## Selection of a crystal by longitudinal speed of sound from crystals that contain titanium

Which of 14 crystals that contain titanium has a longitudinal speed of sound of 5.9 km/s, within 0.1 km/s, is determined with PET-OMat-S in UPET 0.3.1, the longitudinal speed of sound being calculated for one candidate at a time. The candidates are listed below together with their mean nearest-neighbour distance, taken from earlier calculations.

```
candidate           structure  mean nearest-neighbour distance (Å)
Ti3MoSi2                P-3m1                                2.583
Ti4Pd3PtGe4             P-43m                                2.581
Zr2Hf3TiN6               P2/m                                2.237
TiVW                     Imma                                2.711
HfTi5Cr2N8             I4/mmm                                2.068
Hf2Ti5N7                 C2/m                                2.147
PbTiO3       cubic perovskite                                2.150
HfTiSi                  P-62m                                2.656
Ca2TiNiO6              P4/mmm                                2.044
TiAl2Co                   R3m                                2.580
Ti4Co3Ni                Im-3m                                2.585
TiBiO3       cubic perovskite                                2.147
TiTaMo2Si4               Pmm2                                2.566
TiNi6Si4                P-6m2                                2.303
```

It is known from earlier results for crystals that contain titanium that the longitudinal speed of sound is mostly lower when the mean nearest-neighbour distance is larger. The search is directed accordingly.

As the first candidate, Ti4Pd3PtGe4 is calculated, and its longitudinal speed of sound comes out as 5.2 km/s. Too low a value is obtained, so the search moves to a smaller mean nearest-neighbour distance. For TiNi6Si4, with 2.303 Å, the result is 6.6 km/s. This is too high, so a crystal with a larger mean nearest-neighbour distance is taken next: TiTaMo2Si4, with 2.566 Å. It gives 6.0 km/s. With this result, the search is concluded. This crystal meets the target.